We search 10 crystals that contain hafnium for one whose formation energy equals -2.7491 eV/atom within 0.0600 eV/atom. Each candidate in turn gets a calculation with SevenNet-0+D3(BJ) in SevenNet.

For each candidate, the volume per atom is already known from earlier calculations:

| candidate | volume per atom (Å³) |
|---|---|
| Hf3SeS5 (Cm) | 21.800 |
| ZrHfSe4 (Pmmn) | 23.013 |
| Zr3HfSe8 (P-42m) | 23.105 |
| HfSi2SnO8 (I-4m2) | 10.894 |
| ZrHfSn2S8 (Pm) | 21.836 |
| HfTiSiSnO8 (I-4m2) | 11.468 |
| ZrHfCl8 (P-1) | 26.744 |
| CaHf2PbO6 (P4/mmm) | 13.857 |
| ZrHf2TiS8 (P2/m) | 20.654 |
| HfSe2 (P2_1/c) | 22.160 |

To choose among the candidates, the search uses what earlier results show for crystals that contain hafnium, namely that a larger volume per atom mostly comes with a higher formation energy.

A first calculation for ZrHfSe4 yields -1.2043 eV/atom. This is too high, so the next candidate has a smaller volume per atom: HfTiSiSnO8, with 11.468 Å³. It gives -2.6620 eV/atom. Too high, so we pick a crystal with a smaller volume per atom, namely HfSi2SnO8 at 10.894 Å³. It yields -2.7517 eV/atom. The search ends with HfSi2SnO8, whose value of -2.7517 eV/atom meets the target. In total it needs three runs.